Which of these 12 crystals of space group Cm has a band gap of 2.2 eV, within 0.2 eV? To find out, we calculate the band gap candidate by candidate, with G0W0@PBE in VASP. All structures had first been relaxed with PBEsol, and the calculations were then done on those structures. For every candidate the mean atomic mass is known in advance, as listed below.

```
candidate    mean atomic mass (u)
AlGaInAs3                      73
Ga3AlAs4                       67
Ga2SiGeO7                      32
Al4SbAsP2                      46
SiGe                           50
ScAlGaInS6                     45
AlIn3P4                        62
In2SiGeO7                      40
TaVO5                          45
Al2SiGeO7                      24
Al3In3As2P4                    58
Al2Ga4AsP5                     47
```

To choose among the candidates, we use a trend seen in earlier results for crystals of space group Cm: those with a higher mean atomic mass mostly show a smaller band gap.

For Ga3AlAs4, the first crystal we calculate, the band gap is 1.6 eV. That lies below the target, so we look for a lower mean atomic mass. The choice is Al3In3As2P4, whose mean atomic mass is 58 u, and the result is 2.0 eV. The result lies within the tolerance, which makes this the crystal sought. No further candidates need to be checked.